### Finding the share of Br replaced by Cl that gives Cs2InAgBr6 (Fm-3m) the wanted lattice parameter a

I want to know at what share of Br replaced by Cl the lattice parameter a of Cs2InAgBr6 (Fm-3m) comes to 10.8497 Å, within 0.0300 Å, and I determine this from PBEsol calculations run in VASP. I can run the calculation at 0, 16.7, 83.3 and 100 % and at no other setting.

Starting point: 100 %, with a result of 10.3820 Å.

I began at one end of the available settings. The value was too low, so the only settings left to try were on one side, and I continued with 16.7 %. It gave 10.8308 Å. This is close enough to the target of 10.8497 Å, and the search ends after two runs.